The biaxial strain in the (0001) plane at which Al2AsP (P3m1) attains a specified band gap

At which biaxial strain in the (0001) plane does the band gap of Al2AsP (P3m1) reach 1.204 eV, within 0.020 eV? This is determined here through PBEsol calculations in VASP. The admissible settings are limited to 0, +1.2, +2.4 and +3.6 %.

A first calculation is made at +2.4 %, with the result 1.478 eV. The first value lies above the target. To determine which way to proceed, a second calculation is made at +3.6 %, giving 1.191 eV. The target is thereby reached within the tolerance, which ends the search after a total of two runs.